Finding the biaxial strain in the (010) plane that gives SnO2 (Pbcn) a target volume per atom

This search looks for the biaxial strain in the (010) plane that brings the volume per atom of SnO2 (Pbcn) to 12.225 Å³, to within 0.020 Å³, using PBEsol calculations in VASP. Calculations can be performed at -2, -1, 0, +1 and +2 % only.

The first run, at 0 %, gives 11.967 Å³.

The result is too low, and because stretching a crystal usually gives it more volume, the search moves to +1 %. This run gives 12.092 Å³.

The linear estimate from the last two runs is about +2.1 %. The run at +2 %, the closest available setting, gives 12.223 Å³.

This value is close enough to the target, and the search stops here.